Among 16 crystals of space group Cm that contain tin, one is sought whose mean nearest-neighbour distance equals 2.5938 Å to within 0.0300 Å. Candidates are calculated in turn with PET-OMAD-S, using UPET. Each candidate is listed below with its mean atomic mass, a quantity already known:

| candidate | mean atomic mass (u) |
|---|---|
| Si2Ge3Sn | 65.46 |
| Si4GeSn2PbC4 | 56.47 |
| Si2SnPbC2 | 67.68 |
| Sn4Te2SeS5 | 80.78 |
| GeSn | 95.67 |
| Ba2Li2Cd3Sn3 | 98.19 |
| Si4Ge5Sn2C | 60.41 |
| HfSi2Ge4SnO16 | 37.49 |
| Si5SnC6 | 27.60 |
| Ge5SnC6 | 46.16 |
| SiGe2Sn | 73.01 |
| Si4GeSn2C5 | 40.20 |
| Si3GeSn2 | 65.72 |
| Si5Sn3 | 62.07 |
| Pd8Ge4SnPb3 | 117.64 |
| SiGe3Sn2N8 | 42.53 |

Earlier results for crystals of space group Cm that contain tin show that those with a higher mean atomic mass mostly have a larger mean nearest-neighbour distance. This guides the choice of candidates.

1. The first candidate is Si5Sn3, for which the mean nearest-neighbour distance comes out as 2.4416 Å.
2. The value lies below the target. The search therefore turns to Si2SnPbC2, whose mean atomic mass of 67.68 u is higher, and obtains 2.0845 Å.
3. Against the expected tendency, Si2SnPbC2 lies further from the target. Evidently the mean atomic mass does not determine the result alone. The search proceeds. A higher mean atomic mass is called for, as the last value was too low. For Pd8Ge4SnPb3, with a mean atomic mass of 117.64 u, the calculation gives 2.5798 Å.

Since this result is within the tolerance, the crystal in question is the one looked for.